### Ag2GeS3 (Cmc2_1): choosing the share of Ag replaced by Na to reach a target band gap

The target is a band gap of 3.331 eV for Ag2GeS3 (Cmc2_1), with a tolerance of 0.100 eV. We vary the share of Ag replaced by Na and calculate each setting with r2SCAN0 in VASP. The crystal structures had been relaxed with r2SCAN before these calculations. The choice is limited to 0, 25, 50, 75 and 100 %. Runs at other settings are not possible.

Our starting point is 100 %, which gives 4.607 eV.

Because the first run already sat at the end of the range and came out too high, every remaining setting lies on one side of it. We therefore continued with 50 % and obtained 3.580 eV.

The last step went the right way but not far enough, so we go on to 25 %. It gives 3.054 eV.

Neither 25 % nor 50 % gives a result within the tolerance, although the target of 3.331 eV lies between them and they are adjacent among the available settings. The closer of the two is 50 %, with 3.580 eV. Drawing a straight line between their results gives an estimate of about 38 % for the target.